The question here is which of 14 crystals of two elements has a mean nearest-neighbour distance of 2.41 Å, within 0.04 Å. The mean nearest-neighbour distance was calculated with PET-OMat-S in UPET, for one candidate at a time.

The following table gives the known mean atomic mass of each candidate.

| candidate | structure | mean atomic mass (u) |
|---|---|---|
| RuAs | Pnma | 88 |
| Co3Cu | P-6m2 | 60 |
| BN | zinc blende | 12 |
| EuTe | rock salt | 140 |
| NiMo | P4/mmm | 77 |
| FeRu3 | Cu3Au type | 90 |
| SiGe | P6_3/mmc | 50 |
| Co7Ir | Fmmm | 76 |
| Ge3C2 | Cm | 48 |
| Cu7Ag | P-6m2 | 69 |
| NbRu | Cmmm | 97 |
| Co9Rh | Amm2 | 63 |
| Ti2Ga | P6_3/mmc | 55 |
| ZrZn3 | Cu3Au type | 72 |

Among crystals of two elements, a higher mean atomic mass mostly goes with a larger mean nearest-neighbour distance, according to earlier results. This guides which candidate to try next. The first candidate is NbRu, whose mean nearest-neighbour distance comes out as 2.67 Å. The value lies above the target. A crystal with a lower mean atomic mass is therefore next: Co7Ir, whose mean atomic mass is 76 u. It gives 2.48 Å. Fitting a straight line to the last two results gives a mean atomic mass of about 68 u for the target. The next candidate is Cu7Ag (69 u), the nearest one remaining, which gives 2.39 Å. With this result, the crystal is identified after three runs.